The runs below seek the biaxial strain in the (001) plane at which Sc3Al3Ga2P8 (Cmm2) has a strain normal to the plane of 1.72 %, within 0.20 %. All of them were carried out with r2SCAN in VASP. The settings available for runs are -1.6, -0.8, +0.8 and +1.6 %, and each run uses exactly one of them.

The search begins at -0.8 %, where the result is 0.91 %. The value so far was too low, and since a crystal that is stretched in a plane usually gets thinner across it, the search moved to -1.6 %, which gave 1.78 %. This is within the tolerance of the target, so the search ended here after two runs. By interpolation between the calculated points, the value would be exactly 1.72 % at about -1.545 %.